The question here is at which share of As replaced by Sb the lattice parameter c of In2AsP (P3m1) reaches 7.168 Å, within 0.010 Å. We answer it with PET-OMAD-S+D3(BJ) calculations in UPET. The available settings are limited to 0, 33.3, 66.7 and 100 %.

Starting at 0 %, the result is 6.874 Å.

The value from the first run, made at one end of the range of settings, is too low. The remaining candidates all lie on one side of it. Taking 33.3 % next, we get 6.960 Å.

Still short of the target, though closer. Going further, to 66.7 %, we obtain 7.059 Å.

The step was in the right direction, so we keep going and run at 100 %. The result is 7.167 Å.

This lies within the tolerance around the target of 7.168 Å, and the search stops after four runs.